**Locating the biaxial strain in the (0001) plane that yields a desired mean nearest-neighbour distance for Sc2GaIn2N5 (R3m)**

This section locates the biaxial strain in the (0001) plane at which the calculated mean nearest-neighbour distance of Sc2GaIn2N5 (R3m) equals 2.248 Å, within 0.001 Å. All runs use MACE-MPA-0 in MACE 0.3.16. Only the settings -1, -0.5, 0, +0.5 and +1 % are admissible for the calculations.

At 0 %, the initial calculation yields 2.255 Å. −1 % is chosen next because the value is too high and stretching a crystal usually moves its atoms apart. This run gives 2.244 Å. Linear estimation from the two latest runs gives about −0.64 %. The nearest available setting is −0.5 %, which returns 2.250 Å. The target of 2.248 Å is bracketed by the neighbouring settings −1 % and −0.5 %, and no setting lies in between. Of the two, −0.5 % comes closer with 2.250 Å, still outside the tolerance. Linear interpolation suggests about −0.67 %.

For reference, each run is listed below in order of execution.

\begin{tabular}{lr}
\hline
strain (\%) & mean nearest-neighbour distance (Å) \\
\hline
0 & 2.255 \\
-1 & 2.244 \\
-0.5 & 2.250 \\
\hline
\end{tabular}